The biaxial strain in the (0001) plane is varied until the minimum direct gap of Na2TaNbO6 (R3), calculated with PBE in CP2K 2026.2, lies within 0.010 eV of 4.314 eV. Calculations are available only at -2, -1, 0, +1 and +2 %.

Starting at 0 %, the value is 4.270 eV. The value is too low. With one run the direction is unknown, so a second is made at +1 %, giving 4.203 eV. By a straight line through the last two points the target lies at about -0.7 %. The run at -1 %, nearest to it, gives 4.319 eV. The target is reached at -1 %, where the value is 4.319 eV.

The table below lists all runs in the order in which they were made.

\begin{tabular}{lr}
\hline
strain (\%) & minimum direct gap (eV) \\
\hline
0 & 4.270 \\
1 & 4.203 \\
-1 & 4.319 \\
\hline
\end{tabular}